**Screening crystals of space group Pm for a target minimum direct gap**

Calculations with r2SCAN, performed in VASP 6.6.1 for one candidate at a time, are used to find which of 10 crystals of space group Pm has a minimum direct gap of 1.945 eV to within 0.060 eV. The crystal structures used in these calculations had previously been relaxed with rev-vdW-DF2. The following table gives the known mean atomic mass for every candidate.

```json
[
  {"candidate": "TiSn3S8", "mean atomic mass (u)": 55.0},
  {"candidate": "Ge3SnS4", "mean atomic mass (u)": 58.1},
  {"candidate": "SnPb3O4", "mean atomic mass (u)": 100.5},
  {"candidate": "Sn4TeSeS2", "mean atomic mass (u)": 93.2},
  {"candidate": "WMoO6", "mean atomic mass (u)": 47.0},
  {"candidate": "Ge3SnO4", "mean atomic mass (u)": 50.1},
  {"candidate": "MoTeS", "mean atomic mass (u)": 85.2},
  {"candidate": "GeBiSbTe4", "mean atomic mass (u)": 130.5},
  {"candidate": "Ge8Te3Se4S", "mean atomic mass (u)": 82.0},
  {"candidate": "ZrSn3S8", "mean atomic mass (u)": 58.7}
]
```

For crystals of space group Pm, earlier results indicate that the minimum direct gap is mostly smaller where the mean atomic mass is higher. This trend is used to choose the next candidate. Starting with GeBiSbTe4, one obtains a minimum direct gap of 0.285 eV. As the result falls short of the target, the next candidate should have a lower mean atomic mass. ZrSn3S8, at 58.7 u, is chosen and yields 1.007 eV. This is too low, so a crystal with a lower mean atomic mass is taken next. The choice is WMoO6, with a mean atomic mass of 47.0 u, and it gives 2.622 eV. A linear estimate from the two latest results gives a mean atomic mass of approximately 51.9 u. Of the candidates not yet calculated, Ge3SnO4 lies nearest at 50.1 u, and it yields 1.910 eV. This result matches the target within the tolerance, so the crystal is the one being looked for. The search required four runs.